At which biaxial strain in the (001) plane does the volume per atom of ZnS (zinc blende) reach 19.712 Å³, within 0.030 Å³? I ran PBE calculations in GPAW 26.7.0 to find out. The runs are limited to the following settings: -3.6, -2.4, -1.2 and 0 %.

The first calculation, at -1.2 %, gives 19.917 Å³. The value so far is too high. Since stretching a crystal usually gives it more volume, the next run goes to -3.6 %, which gives 19.469 Å³. A linear estimate gives about -2.3 %. The closest available setting is -2.4 %, with 19.698 Å³. That meets the target of 19.712 Å³ within the tolerance. The search is finished.